**Screening crystals of four elements for a target effective hole mass**

The aim of this search is to find which of 8 crystals of four elements has an effective hole mass of 1.621 mₑ, within 0.050 mₑ. The effective hole mass is calculated for one candidate at a time with r2SCAN in VASP. Earlier calculations provide the band gap for every candidate, as set out in the following table.

<table>
<tr><th>candidate</th><th>structure</th><th>band gap (eV)</th></tr>
<tr><td>YSc2GaN4</td><td>R-3m</td><td>0.9</td></tr>
<tr><td>ZnPCN</td><td>Fdd2</td><td>2.0</td></tr>
<tr><td>AlGa4SbAs4</td><td>Cm</td><td>0.7</td></tr>
<tr><td>Al2Ga2InAs5</td><td>R3m</td><td>0.7</td></tr>
<tr><td>Mg2SiH2O5</td><td>Imm2</td><td>5.1</td></tr>
<tr><td>Sc4ZrHfO10</td><td>Amm2</td><td>5.1</td></tr>
<tr><td>TaNb3Al4O16</td><td>Immm</td><td>1.9</td></tr>
<tr><td>AlB3As2N2</td><td>Cm</td><td>0.4</td></tr>
</table>

Among crystals of four elements, earlier results indicate that a larger band gap mostly goes with a larger effective hole mass. The selection of candidates is guided accordingly.

1. The search started from AlGa4SbAs4, for which the calculated effective hole mass is 0.261 mₑ.
2. The result lies below the target. Accordingly, TaNb3Al4O16 was selected, whose band gap of 1.9 eV is larger. Its calculation yielded 1.633 mₑ.

This crystal meets the requirement, and the search is accordingly closed.